Target: a Young's modulus of 138.0 GPa, within 5.0 GPa. Candidates: 12 crystals that contain gallium. Method: MACE-MPA-0 in MACE 0.3.16, one candidate at a time. For each candidate, the formation energy is known from earlier calculations. The table shows these values.

| candidate | structure | formation energy (eV/atom) |
|---|---|---|
| Ga2CuAgO4 | P-6m2 | −1.4212 |
| Ga3P2N | Cmc2_1 | −0.3223 |
| AlGa2B3P3N3 | P31m | −0.4372 |
| GaIn3As3P | Amm2 | −0.2613 |
| SrGaBO4 | Pnma | −2.5987 |
| GaCuSiSnO6 | R3 | −1.8089 |
| Al2Ga2Sb3As | P-4m2 | −0.1980 |
| Mn3Ga2Co3 | R-3m | −0.1069 |
| Ga3AlN4 | P3m1 | −0.7635 |
| Ga5P4N | R3m | −0.3213 |
| Al3Ga2In6BSb12 | P1 | −0.0444 |
| Al2GaIn3Sb4As2 | C2 | 0.0321 |

For crystals that contain gallium, earlier results link the two properties. Those with a higher formation energy mostly have a lower Young's modulus. The next candidate is chosen on this basis.

1. We start with Mn3Ga2Co3. It gives 129.6 GPa.
2. This falls short. The next candidate, Al2Ga2Sb3As, has a lower formation energy of −0.1980 eV/atom. Its result is 68.1 GPa.
3. Against the rule of thumb, Al2Ga2Sb3As moved away from the target. Other factors than formation energy matter too. We go on. Since the result is too low, the next candidate has a lower formation energy. I chose Ga2CuAgO4 (−1.4212 eV/atom), which gives 139.3 GPa.

This crystal is the match. The search took three runs.